The question is which of 13 crystals that contain zirconium has a formation energy of -0.56 eV/atom, within 0.09 eV/atom. I calculated candidates one at a time using PBEsol in VASP.

The candidates, with their known mean atomic mass:

| candidate | structure | mean atomic mass (u) |
|---|---|---|
| ZrMo5N6 | P-3m1 | 54.6 |
| Sr2ZrSnO6 | Amm2 | 48.1 |
| ZrRuP | Pnma | 74.4 |
| Zr3Nb2WN6 | Cmmm | 60.6 |
| Zr2VN | P6_3/mmc | 61.8 |
| ZrGeO4 | P2/c | 38.0 |
| Zr2HfSe6 | Immm | 92.8 |
| Zr4Si7Ge | C2 | 52.8 |
| Ca3ZrTi2O9 | P-3m1 | 30.1 |
| Zr3CN | R3m | 59.9 |
| Zr2Ti3N5 | C2/m | 39.6 |
| ZrTaV2Ge2 | P4mm | 86.6 |
| Zr4Sn2CN | P-3m1 | 78.5 |

Earlier results for crystals that contain zirconium show that those with a higher mean atomic mass mostly have a higher formation energy. I used this to guide the choice. First candidate: Zr2VN, with -0.74 eV/atom. Below the target, so I went to a higher mean atomic mass. ZrRuP (74.4 u) gives -1.21 eV/atom. For ZrRuP the value went the wrong way despite its mean atomic mass. The rule of thumb does not hold every time, and I carried on. To bring the value up I chose ZrTaV2Ge2, with a higher mean atomic mass (86.6 u). It gives -0.58 eV/atom. That matches the target of -0.56 eV/atom within the tolerance, so this crystal is the one, found after three runs.